### Which strain along [100] under uniaxial stress brings W3Mo5 (Cmm2) to the target volume per atom?

At which strain along [100] under uniaxial stress does the volume per atom of W3Mo5 (Cmm2) come to 16.029 Å³, within 0.020 Å³? We answer this with r2SCAN calculations in VASP. The settings we can compute are limited to 0, +1.2, +2.4 and +3.6 %.

The first run, at +3.6 %, gives 16.071 Å³. So far the result is too high. We know that stretching a crystal usually gives it more volume, and that points the search toward +1.2 %. The run with +1.2 % gave 15.890 Å³. The target lies between the results at +1.2 % and +3.6 %, so we try +2.4 %, which lies between them. It gives 15.980 Å³. Between +2.4 % and +3.6 % the result crosses the target of 16.029 Å³, but there is no setting between them to try, and neither result is within the tolerance. The best we have is +3.6 %, at 16.071 Å³. A linear estimate puts the crossing near +3.0 %.